For Y2AlBN4 (Cm), the pressure is sought at which the volume per atom comes to 12.76 Å³, within 0.05 Å³. Each run is a calculation with r2SCAN in VASP. The set of settings at which calculations were possible is limited to 0, 2.5, 5, 7.5 and 10 GPa.

Calculated at 0 GPa, the value is 13.21 Å³. Given that the present result is too high, and given that pressure lowers the volume per atom, the appropriate next setting is 2.5 GPa. It gives 12.87 Å³. Although the previous step brought the value closer to the target, it did not go far enough. The next run is made further on, at 5 GPa, and yields 12.60 Å³. No available setting meets the target. The target of 12.76 Å³ lies between the results for the neighbouring settings 2.5 GPa and 5 GPa, yet neither result falls within the tolerance. The closer of the two is 2.5 GPa, with 12.87 Å³. Linear interpolation between them reaches the target at approximately 3.5 GPa.